Finding a target product of resistivity and mean free path among crystals that contain palladium

Among 15 crystals that contain palladium, the task is to find one with a product of resistivity and mean free path of 17.270 ×10⁻¹⁶ Ω m², within 0.400 ×10⁻¹⁶ Ω m². Candidates were run with PBE in VASP, one by one. Previous calculations already provide the volume per atom for all candidates. They are collected in the table.

```
candidate,structure,volume per atom (Å³)
PdSiGe,P4/nmm,16.765
FePd,P4/mmm,13.832
CoNi2Pd,R3m,12.187
FeCoPd2,I-4m2,13.566
AuPd3SnBi,P3m1,18.962
Co2Pd,I4/mmm,12.495
CuAuPd3Sn,P3m1,16.189
Fe2PdPt,I4/mmm,13.915
CoCuPd,P3m1,12.963
Cu2PdSn,P-6m2,17.405
MnPd,NiAs type,15.311
PdPtTe4,C2/m,25.503
BaPd2As2,I4/mmm,21.922
PdMoGe,P4/nmm,16.184
Li2PdH2,I4/mmm,10.014
```

Among crystals that contain palladium, a larger volume per atom has mostly gone with a larger product of resistivity and mean free path in earlier results, and the search uses this.

The first candidate is CuAuPd3Sn, whose product of resistivity and mean free path comes out at 11.137 ×10⁻¹⁶ Ω m². The result lies below the target. We therefore moved to a larger volume per atom and tried AuPd3SnBi (18.962 Å³), which gives 10.676 ×10⁻¹⁶ Ω m². The result for AuPd3SnBi moved away from the target, against the rule of thumb, so the volume per atom is not all that matters. The search continues. Since the value is too low, the next candidate should have a larger volume per atom. That is BaPd2As2, at 21.922 Å³, and it yields 15.754 ×10⁻¹⁶ Ω m². The value falls short, which points to a crystal with a larger volume per atom. Next is PdPtTe4 (25.503 Å³), giving 17.224 ×10⁻¹⁶ Ω m². That settles it. This crystal is the one looked for, after four runs in total.